Which of 15 crystals of space group I422 has a density of 5.0 g/cm³, within 0.2 g/cm³? To answer this, the density is calculated candidate by candidate at the PBE level using VASP.

Each candidate is listed below together with its mean atomic mass, which is known beforehand.

| candidate | mean atomic mass (u) |
|---|---|
| Ta5Si | 155.5 |
| ReMoS4 | 68.4 |
| Mg7Se | 31.1 |
| SnTeO4 | 51.7 |
| TiPdSe4 | 78.4 |
| SrB2Te4 | 88.5 |
| Ca4AlO | 33.9 |
| GaBiSe4 | 99.1 |
| PtSeS4 | 67.0 |
| Be4C | 9.6 |
| PtSiGe4 | 85.6 |
| Cs4Zn | 119.4 |
| Ga2SnSe4 | 82.0 |
| Na4Au | 57.8 |
| Sc4GeSe | 55.2 |

Among crystals of space group I422, previous calculations show that a higher mean atomic mass generally accompanies a higher density. The selection is informed by this correlation.

GaBiSe4 is calculated first and gives 6.4 g/cm³.

As this exceeds the target, a crystal with a lower mean atomic mass is chosen next: Ga2SnSe4, with 82.0 u, which gives 5.2 g/cm³.

This crystal therefore meets the criterion of 5.0 g/cm³, and the search concludes after two runs.